## A screen of crystals of three elements for a chosen mean nearest-neighbour distance

Using CP2K with LDA, we calculate the mean nearest-neighbour distance of 11 crystals of three elements one at a time, until one reaches 2.32 Å within 0.03 Å. The candidates and their known mean atomic masses are as follows.

| candidate | structure | mean atomic mass (u) |
|---|---|---|
| GaB5As6 | Pmm2 | 47.78 |
| Si3Ge4Sn | P-43m | 61.69 |
| ScGaS3 | P3m1 | 42.17 |
| Sc4AlN5 | C2/m | 27.68 |
| InBSb2 | P-4m2 | 92.29 |
| ZnCuO2 | P4mm | 40.23 |
| ZrSn3S8 | R-3m | 58.65 |
| Pb5TeS4 | I4/m | 129.18 |
| AlIn2P3 | I-4m2 | 58.26 |
| In5TlBi6 | P-4m2 | 169.36 |
| Cd4PbS5 | I4/mmm | 81.71 |

Guiding the search is a trend seen earlier in crystals of three elements, whose members with a higher mean atomic mass mostly show a larger mean nearest-neighbour distance.

For Si3Ge4Sn, the first candidate, the result is 2.41 Å.

With the result too high, we turn to AlIn2P3, which has a lower mean atomic mass (58.26 u). Result: 2.44 Å.

Against expectation, AlIn2P3 took the value away from the target. Clearly more than mean atomic mass matters here, and the search goes on. With the result too high, we turn to ScGaS3, which has a lower mean atomic mass (42.17 u). Result: 2.33 Å.

That matches the target of 2.32 Å, and the search among crystals stops here.